To locate the biaxial strain in the (001) plane that brings the density of TiSnS4 (Imma) to 3.76 g/cm³ (tolerance 0.01 g/cm³), we carried out a series of PBE calculations with VASP 6.6.1. Calculations are available only at the following settings: -4.5, -3, -1.5 and 0 %.

The first setting, 0 %, gives a value of 3.63 g/cm³. It is known that stretching a crystal usually lowers its density. As the value so far was too low, the search moved to -3 %, where the result was 3.76 g/cm³. The tolerance is thus satisfied, and the search terminates after two runs.